There are 10 crystals of space group P3m1 to choose from. We want a Fermi velocity of 8.42 ×10⁵ m/s, with a tolerance of 0.08 ×10⁵ m/s. VASP computes one candidate at a time with r2SCAN+rVV10. The crystal structures were relaxed beforehand with PBEsol. The following table shows the mean atomic mass for each candidate. These values are known in advance.

| candidate | mean atomic mass (u) |
|---|---|
| NbMoN2 | 54.22 |
| In2AgAu | 133.62 |
| VGeSnC | 63.57 |
| CrMoN2 | 43.99 |
| MnWAsP | 86.17 |
| CoIrMo2 | 110.76 |
| ZnCuO2 | 40.23 |
| TiMoC | 51.94 |
| WMoN2 | 76.95 |
| Mn2AsCl | 55.06 |

The choice rests on earlier results for crystals of space group P3m1. There, a higher mean atomic mass mostly comes with a higher Fermi velocity.

1. CoIrMo2 is calculated first. Its Fermi velocity is 4.08 ×10⁵ m/s.
2. The result lies below the target. So we move to a higher mean atomic mass. In2AgAu, with 133.62 u, gives 8.45 ×10⁵ m/s.

In2AgAu meets the target with 8.45 ×10⁵ m/s. The search took two runs.